Screening films with (11-20) faces for a target ionisation energy

The task is to find, among 12 films with (11-20) faces, a crystal whose ionisation energy is 3.248 eV, with a tolerance of 0.100 eV. Each candidate is calculated in turn using HSE06 in the unnamed code. For each candidate, the band gap is already known from previous calculations. These values are collected below.

```
candidate           crystal structure    film  band gap (eV)
GaCdSbSe(11-20)                   R3m  15.1 Å           1.48
ZnInAsTe(11-20)                   R3m   8.6 Å           1.76
Mg3N2(11-20)                     R-3c   5.4 Å           1.02
Ca2SF2(11-20)                   P-3m1   9.7 Å           3.93
BaMg2As2(11-20)                 P-3m1   8.9 Å           1.90
CdCN2(11-20)                     R-3m  12.3 Å           3.33
ZnSiO3(11-20)                     R-3   7.1 Å           4.70
Mg2Zn3TeSe4(11-20)                R3m   4.1 Å           3.42
CoAs2O6(11-20)                  P-31m   9.6 Å           3.59
ZnSe(11-20)                       R3m   4.0 Å           3.57
Y2ZnNiO6(11-20)                   R-3   5.4 Å           2.00
InBiO3(11-20)                     R3c  11.7 Å           3.69
```

Since earlier results for films with (11-20) faces show the ionisation energy mostly to be higher when the band gap is larger, the candidates are chosen with this in mind. Starting with ZnSe(11-20), we obtain an ionisation energy of 6.528 eV. Since the value exceeds the target, the next candidate should have a smaller band gap. This is Mg3N2(11-20), at 1.02 eV, which yields 3.215 eV. The result fits the target, so this is the crystal in question. In all, two runs were made.